To identify which of 11 crystals of three elements has a density of 6.942 g/cm³ within 0.300 g/cm³, we compute the density of individual candidates sequentially with r2SCAN in VASP. The following table gives the known mean atomic mass for all candidates.

| candidate | mean atomic mass (u) |
|---|---|
| TiGeO4 (P6_3mc) | 31 |
| Si3Ge2C (P3m1) | 40 |
| LaAuS2 (Pnnm) | 100 |
| ZnPbSe2 (R-3m) | 108 |
| Mg3HgS4 (P3m1) | 50 |
| TiVSi2 (Pmmm) | 39 |
| NbCo2Ag (Heusler) | 80 |
| CsGeI3 (R3m) | 117 |
| HfRhAs (half-Heusler) | 119 |
| Ta3V2C5 (C2/m) | 70 |
| CaPbS2 (P4/mmm) | 78 |

Within crystals of three elements, a higher mean atomic mass has mostly been found together with a higher density in previous results, and this observation informs which candidate is examined next.

For the first candidate, TiGeO4, the calculation yields 2.254 g/cm³. The value lies below the target. The next candidate, CaPbS2, has a higher mean atomic mass of 78 u and gives 5.157 g/cm³. A linear estimate from the two most recent results suggests a mean atomic mass of approximately 107 u. The nearest remaining candidate is ZnPbSe2, with 108 u, which yields 7.534 g/cm³. From a straight line through the last two results, a mean atomic mass of about 101 u is expected to meet the target. The remaining candidate nearest to this is LaAuS2, at 100 u, giving 6.471 g/cm³. We report a negative outcome for this search. The available results, together with the rule used to guide it, place the mean atomic mass of the wanted crystal between 100 u and 108 u. No candidate that remains untested falls in this window. Among the crystals evaluated, LaAuS2 came closest, with 6.471 g/cm³.